To establish the pressure that gives KCl (rock salt) a mean nearest-neighbour distance of 3.03 Å (tolerance 0.01 Å), a series of PET-OMAD-S calculations was performed with UPET 0.3.1. Runs are available at 0, 2, 4 and 8 GPa and at no other settings.

The first run was performed at 0 GPa and gave 3.12 Å. The next setting, 2 GPa, was selected on physical grounds: the value so far was too high, and pressure usually brings the atoms closer together. This run gave 3.03 Å. With this value inside the tolerance, the search was concluded.